This part of the work searches over strain along [100] under uniaxial stress for In4PIO4 (C2/m) until its mean nearest-neighbour distance matches 2.273 Å to within 0.001 Å, using PBEsol calculations in the unnamed plane-wave code. The available settings are 0, +1, +2 and +3 %, and nothing in between can be run.

At 0 %, the starting point, the result is 2.271 Å. Our current value is too low, and stretching a crystal usually moves its atoms apart. That tells us which side to search, so the next setting was +1 %, giving 2.273 Å. We are now within the tolerance of the target, so no further runs are needed. In total the search took two runs.